Finding a chosen band gap among crystals that contain oxygen

Here the question is which of 12 crystals that contain oxygen gives a band gap of 3.4 eV. A deviation of 0.2 eV is allowed. The band gap is calculated candidate by candidate, using r2SCAN+rVV10 in the unnamed code. No calculation is needed for the mean atomic mass. It is known for every candidate, as listed.

| candidate | mean atomic mass (u) |
|---|---|
| ZnO (P6_3/mmc) | 40.7 |
| SiO2 (C2/c) | 20.0 |
| Na2O (antifluorite) | 20.7 |
| MgO (Pm-3n) | 20.2 |
| ZrO2 (Pca2_1) | 41.1 |
| CeO2 (CdI2 type) | 57.4 |
| SiO2 (P4_12_12) | 20.0 |
| PbO (P4/nmm) | 111.6 |
| BaTiO3 (R3m) | 46.6 |
| TeO3 (C2/m) | 43.9 |
| Ba2TiO4 (P4/mmm) | 55.2 |
| NaNbO3 (P4/mbm) | 32.8 |

Earlier results cover crystals that contain oxygen. In them, the band gap is mostly smaller where the mean atomic mass is higher. This helps decide which candidate to try. Ba2TiO4 is calculated first. The result is 2.4 eV. The result is below the target. A crystal with a lower mean atomic mass is needed. ZnO has a mean atomic mass of 40.7 u, and it gives 1.4 eV. Against the rule of thumb, ZnO moved the result away from the target. The mean atomic mass is not the only factor. The search continues. Since the result falls short, the next pick has a lower mean atomic mass: SiO2 (C2/c) at 20.0 u, yielding 6.5 eV. Draw a straight line through the last two results. It reaches the target near a mean atomic mass of 32.6 u. The closest remaining candidate is NaNbO3, with 32.8 u. Its result is 2.1 eV. Use a straight line through the two latest results. It suggests a mean atomic mass of about 29.0 u. The nearest candidate left is Na2O, at 20.7 u. It gives 2.6 eV. The value falls short. So the search moves to a lower mean atomic mass. Next is MgO, with 20.2 u. It yields 3.3 eV. The value lies within the tolerance. The crystal we wanted has been found.